Using rigid-ion Morse in LAMMPS 22 Jul 2025, I searched for the pressure at which Ba2ZrTiO6 (P4/mmm) has a mean nearest-neighbour distance of 2.125 Å, with a tolerance of 0.003 Å. Only a fixed set of settings was available for the calculations, namely 0, 4, 8, 12 and 16 GPa, so the answer has to be one of these.

A first run was made at 4 GPa, and the result is 2.165 Å. It is known that pressure usually brings the atoms closer together. As the result up to this point was too high, this pointed towards 12 GPa, which gave 2.137 Å. The last two runs, joined by a straight line, point to about 15.4 GPa. At 16 GPa, the closest setting to that, the value is 2.125 Å. Since this is within the tolerance, the search stopped at this point, having taken three runs.